**Finding a target density for WMoSe3S (Pmn2_1) by varying the share of Se replaced by Te**

Our question is simple to state: what share of Se replaced by Te brings the density of WMoSe3S (Pmn2_1) to 8.08 g/cm³, to within 0.03 g/cm³? Calculations with PBE+D3(BJ) in VASP will tell us. Runs are available at 0, 33.3, 66.7, 83.3 and 100 % and at no other settings.

We start at 0 % and get 7.90 g/cm³.
The value from the first run, made at the end of the range, is too low. The remaining settings all lie on one side, so 33.3 % comes next. It yields 8.08 g/cm³.
This is within the tolerance of the target, so the search ends here after two runs.